### Selecting among crystals of the CsCl type by density

The aim is to find, among 9 crystals of the CsCl type, one whose density equals 15.1 g/cm³ within 0.2 g/cm³. Candidates are calculated one at a time with WC, using SIESTA. The mean atomic mass, known beforehand for all candidates, is given in the table below.

```json
[
  {"candidate": "ZrCu", "mean atomic mass (u)": 77},
  {"candidate": "AlPd", "mean atomic mass (u)": 67},
  {"candidate": "NiCu", "mean atomic mass (u)": 61},
  {"candidate": "NaS", "mean atomic mass (u)": 28},
  {"candidate": "YMg", "mean atomic mass (u)": 57},
  {"candidate": "LiPd", "mean atomic mass (u)": 57},
  {"candidate": "TiMo", "mean atomic mass (u)": 72},
  {"candidate": "LiAg", "mean atomic mass (u)": 57},
  {"candidate": "CoW", "mean atomic mass (u)": 121}
]
```

The choice of candidates follows a trend from earlier results for crystals of the CsCl type: a higher mean atomic mass mostly comes with a higher density. For NiCu, the first candidate, the density comes out as 9.3 g/cm³. The value is too low. We therefore turn to CoW, whose mean atomic mass is higher at 121 u, and obtain 15.2 g/cm³. This crystal meets the target, and no further candidates are examined.